## A hunt through crystals that contain niobium for a given formation energy

Candidate by candidate, r2SCAN calculations in the unnamed plane-wave code test 10 crystals that contain niobium for a formation energy within 0.10 eV/atom of -2.30 eV/atom.

The table below shows the mean nearest-neighbour distance of every candidate, taken from earlier calculations.

| candidate | mean nearest-neighbour distance (Å) |
|---|---|
| Li2NbVO6 (R-3) | 1.905 |
| Nb2Mo3 (C2/m) | 2.750 |
| TaNbP2 (P-6m2) | 2.537 |
| NbBiO4 (P2/c) | 1.995 |
| NbSbO4 (P2_1/c) | 1.915 |
| TaNbP2 (P3m1) | 2.407 |
| Nb2CuRu (Cmmm) | 2.752 |
| CsRbK2Nb4O12 (I4/mmm) | 2.183 |
| LaNbSe4 (I4_1/a) | 2.529 |
| Zr3Nb3C4 (P3m1) | 2.218 |

In earlier results for crystals that contain niobium, candidates whose mean nearest-neighbour distance is larger mostly have a formation energy that is higher. This guides which one the search tries.

1. First up is Li2NbVO6, yielding -2.57 eV/atom.
2. To raise the value, we try NbBiO4, with a mean nearest-neighbour distance of 1.995 Å, which is larger. It returns -2.29 eV/atom.

With that, the search finds its crystal and ends.